### Setting the Fermi velocity of MnTe (NiAs type) by variation of biaxial strain in the (0001) plane

The aim was to find the biaxial strain in the (0001) plane at which the Fermi velocity of MnTe (NiAs type) reached 2.400 ×10⁵ m/s, within 0.006 ×10⁵ m/s. This was determined by calculations with LDA in VASP. Only the settings -1.2, 0, +1.2 and +2.4 % were accessible to the calculations.

The first run, at 0 %, gave 2.357 ×10⁵ m/s. Being too low, the result called for a second run, since one run alone did not indicate the direction. At +2.4 %, the value was 2.450 ×10⁵ m/s.

A linear estimate from the last two runs placed the target near +1.1 %. The run was made at the closest available setting, +1.2 %, and gave 2.403 ×10⁵ m/s. This value satisfied the tolerance set for the target, and the search finished after three runs in total.